### Locating a target maximum zone-centre phonon frequency without LO shift among crystals of space group Pmm2 that contain phosphorus

A crystal with a maximum zone-centre phonon frequency without LO shift of 397.71 cm⁻¹, within 40.00 cm⁻¹, was searched for among 10 crystals of space group Pmm2 that contain phosphorus. To this end, the maximum zone-centre phonon frequency without LO shift was computed with UPET, using PET-MAD-S 1.6+D3(BJ), for one candidate at a time.

For each candidate, the volume per atom obtained in earlier calculations is summarized in the table below.

| candidate | volume per atom (Å³) |
|---|---|
| GaB7P4N4 | 12.7 |
| InB7P4N4 | 12.8 |
| AlB7P4N4 | 12.4 |
| Al4As3P | 22.0 |
| GaInAsP | 23.8 |
| B8AsPN6 | 11.0 |
| Al6Sb2As3P | 24.2 |
| B4P3N | 10.1 |
| In6Sb2As3P | 29.5 |
| AlB7P8 | 16.9 |

For crystals of space group Pmm2 that contain phosphorus, earlier results indicate that the maximum zone-centre phonon frequency without LO shift is mostly lower when the volume per atom is larger. This relation was applied in selecting the candidates.

The search was started with AlB7P4N4, giving 1320.01 cm⁻¹. As the value was too high, Al6Sb2As3P was taken next because of its larger volume per atom of 24.2 Å³. A value of 426.90 cm⁻¹ was obtained. This crystal matches the target of 397.71 cm⁻¹ within the tolerance and was accordingly taken as the result of the search.